Goal: find which of 11 crystals of space group P3m1 has a shear modulus of 41.97 GPa, within 0.90 GPa. Candidates are calculated one at a time with EAM in LAMMPS.

For each candidate, the mean nearest-neighbour distance from earlier calculations is listed below.

| candidate | mean nearest-neighbour distance (Å) |
|---|---|
| FeNiPt2 | 2.52 |
| Ni2CuPt | 2.50 |
| Co5CuAg6 | 2.63 |
| Ti2Ta | 2.83 |
| Co3Ni2Pd | 2.50 |
| Co5Ag6Au | 2.64 |
| CoNiPt | 2.52 |
| Fe2CoNi | 2.52 |
| AlNiCu2 | 2.55 |
| Co7Cu3 | 2.51 |
| Fe3CoNiPt | 2.42 |

Earlier results for crystals of space group P3m1 show that those with a larger mean nearest-neighbour distance mostly have a lower shear modulus. This guides the choice. We start with Co3Ni2Pd. Its shear modulus comes out as 63.79 GPa. Since the value is too high, we pick Co5Ag6Au, whose mean nearest-neighbour distance is larger at 2.64 Å. The result is 45.39 GPa. Too high. We move to a larger mean nearest-neighbour distance and take Ti2Ta (2.83 Å), which gives 42.42 GPa. That matches the target of 41.97 GPa, so this crystal is the one sought. The search ends after three runs.